## Which pressure gives Al2Cu3Rh3 (R-3m) the wanted density

The task was to set the pressure so that Al2Cu3Rh3 (R-3m) had a density of 8.63 g/cm³, within 0.02 g/cm³. Calculations with PBE in VASP answered it. We could run the calculations at 0, 2, 4 and 8 GPa and at no other settings.

At 8 GPa, the first run gave 8.83 g/cm³. So far the result was too high. It is known that pressure raises the density. That pointed to 2 GPa as the next setting. The run gave 8.54 g/cm³.

Fitting a straight line to the last two points gave about 3.9 GPa. At 4 GPa, the nearest available setting, the value was 8.64 g/cm³. The result was close enough to the target of 8.63 g/cm³. The search ended after three runs.

Here is the full record of runs, from first to last.

| pressure (GPa) | density (g/cm³) |
|---|---|
| 8 | 8.83 |
| 2 | 8.54 |
| 4 | 8.64 |